Finding the biaxial strain in the (001) plane that gives BeSO4 (I-4) a chosen density

This section searches for the biaxial strain in the (001) plane that gives BeSO4 (I-4) a density of 2.49 g/cm³, within 0.01 g/cm³, using PBEsol in Quantum ESPRESSO. In this workflow the setting can take the values -2.4, -1.2, 0, +1.2 and +2.4 % and nothing in between.

At +2.4 %, the first calculation gives 2.37 g/cm³.
So far the result is too low, and stretching a crystal usually lowers its density. The search therefore moves to +1.2 %, on the side that corrects this, and obtains 2.41 g/cm³.
Fitting a straight line to the last two runs places the target at about −1.2 %. We take −1.2 %, the nearest available setting, which yields 2.50 g/cm³.
With that, the target is reached within the tolerance and the workflow stops.